# The density of TaCuAg2Te4 (P-42m) as a function of pressure

We seek the pressure for which the calculated density of TaCuAg2Te4 (P-42m) equals 7.1 g/cm³ within 0.1 g/cm³. All runs use SevenNet-l3i5 in SevenNet. The admissible settings are 0, 1.5, 3 and 6 GPa, and no values between them are computed.

Starting at 1.5 GPa, the calculation gives 6.7 g/cm³.

Result so far: too low. Physical basis for the next step: pressure raises the density. Next setting: 6 GPa, giving 7.7 g/cm³.

A linear estimate gives about 3.3 GPa. The next run uses the nearest available setting, 3 GPa, and yields 7.1 g/cm³.

This meets the target: at 3 GPa, the value is 7.1 g/cm³. The search took three runs.